Finding the biaxial strain in the (001) plane at which K4Ag2BiAs (Amm2) reaches a set volume per atom

This search looks for the biaxial strain in the (001) plane that gives K4Ag2BiAs (Amm2) a volume per atom of 31.266 Å³, within 0.090 Å³. All runs use PBEsol in VASP 6.6.1. Calculations can be done for -1.5, 0, +1.5 and +3 % and for no other settings.

Run 1, at 0 %: 31.913 Å³. The value so far is too high. It is known that stretching a crystal usually gives it more volume. So the next setting is -1.5 %. It gives 31.320 Å³. This is within the tolerance. The search ends here.